Finding the shear strain between [11-20] and [1-100] that gives Al3AsP2 (P3m1) a target minimum direct gap

We look for the shear strain between [11-20] and [1-100] at which Al3AsP2 (P3m1) has a minimum direct gap of 3.068 eV, within 0.008 eV, and run HSE06@PBE calculations in GPAW to find it. The calculations start from structures already relaxed with PBEsol. A run is possible at 0, +1.12, +2.25 and +3.38 %, and at no setting in between or beyond.

We start at +1.12 % and obtain 3.180 eV. The result exceeds the target. To learn which way to move, we add a run at +3.38 % and get 3.064 eV.

The result is close enough to the target, and no further run is needed. Between the runs, interpolation reaches exactly 3.068 eV at roughly +3.30 %.